Which of 11 crystals of four elements has a volume per atom of 22.332 Å³, within 0.400 Å³? The volume per atom is calculated for one candidate at a time, with r2SCAN in the unnamed plane-wave code.

The table lists the mean atomic mass of all candidates, known beforehand.

| candidate | structure | mean atomic mass (u) |
|---|---|---|
| AlIn2SbAs2 | Cm | 88.04 |
| SrCdSn2P4 | I-4 | 70.17 |
| BeCdSn2P4 | I-4 | 60.34 |
| MgBe4CdTe6 | P3 | 78.20 |
| Hf2TiCN2 | P-3m1 | 74.15 |
| SnPb2TeSe2 | Immm | 136.44 |
| NaMgAlSe3 | C2/c | 51.87 |
| Ga6SbAs4P | P3m1 | 72.56 |
| InAgPBr | P2/m | 83.39 |
| In2AgAsSe2 | I-4m2 | 95.06 |
| Sc2Al2As3N | I4/mmm | 47.83 |

Earlier results for crystals of four elements show a trend. Those with a higher mean atomic mass mostly have a larger volume per atom. This guides the choice of the next candidate.

The first candidate is SrCdSn2P4. Its volume per atom comes out as 28.049 Å³. That is too high. Next comes a crystal with a lower mean atomic mass: Sc2Al2As3N, at 47.83 u. It gives 17.521 Å³. The two latest results on a straight line point to a mean atomic mass near 58.04 u. Of the remaining crystals, BeCdSn2P4 is closest, with 60.34 u. It gives 22.541 Å³. This is the crystal that was looked for. The search ends here.